Which of 13 crystals that contain tin has a band gap of 3.5 eV, within 0.1 eV? The candidates are calculated one by one with PBEsol in VASP.

The table below gives, for each candidate, the mean nearest-neighbour distance from earlier calculations.

```
candidate           mean nearest-neighbour distance (Å)
Si5SnC6 (Pm)                                       1.90
Sr4SnPbO8 (C2/m)                                   2.17
Ag2SnPbTe4 (I-4)                                   2.80
TiSnPb2S6 (Amm2)                                   2.41
GeSn4C (Imm2)                                      2.48
Ni2CuSn (Amm2)                                     2.54
Mg4GeSnSe4O4 (Cm)                                  2.06
HfSiSnO6 (P2)                                      1.76
Si9Sn (I-4)                                        2.37
K2GeSnCl6 (Pm)                                     2.59
Ge5Sn4Pb (R3m)                                     2.61
ZrFe2Sn (Heusler)                                  2.67
ZrHfSnPb3O9 (P3m1)                                 2.12
```

Among crystals that contain tin, a larger mean nearest-neighbour distance has mostly gone with a smaller band gap in earlier results, and the search makes use of this.

1. The first crystal calculated is Mg4GeSnSe4O4, with the result 0.4 eV.
2. The result lies below the target. Moving to a smaller mean nearest-neighbour distance, the next candidate is HfSiSnO6, at 1.76 Å, and it gives 3.5 eV.

Having reached the target after two runs, the search ends with this crystal.